**Setting the band gap of MoSe2 (P6_3/mmc) through the choice of biaxial strain in the (11-20) plane**

Calculations with HSE06+D3 in VASP 6.6.1 determine at which biaxial strain in the (11-20) plane the band gap of MoSe2 (P6_3/mmc) reaches 1.542 eV within 0.005 eV. Runs exist for 0, +0.8, +1.6 and +2.4 % and for no other setting.

The calculation at 0 % comes first and gives 1.433 eV. With the first run at an end of the range and its value too low, the remaining candidates all lie on one side. +1.6 % comes next and yields 1.505 eV. A straight line through the last two runs reaches the target at about +2.42 %. The nearest available setting, +2.4 %, gives 1.540 eV. The result matches the target of 1.542 eV within tolerance, and no further runs are needed.